Finding the pressure at which GaInCu2O4 (P-3m1) reaches a given volume per atom

Which pressure gives GaInCu2O4 (P-3m1) a volume per atom of 12.630 Å³, within 0.050 Å³? Runs with MACE-MPA-0 in MACE settle the question. Calculations are available only at the following settings: 0, 3, 6, 9 and 12 GPa.

The first run, at 0 GPa, gives 12.947 Å³. The value so far is too high. Since pressure lowers the volume per atom, the next run uses 6 GPa, which gives 12.367 Å³. A straight line through the last two runs reaches the target at about 3.3 GPa. The nearest available setting, 3 GPa, gives 12.647 Å³. This is within the tolerance, which ends the search after three runs.

The table lists each of these runs in sequence.

| pressure (GPa) | volume per atom (Å³) |
|---|---|
| 0 | 12.947 |
| 6 | 12.367 |
| 3 | 12.647 |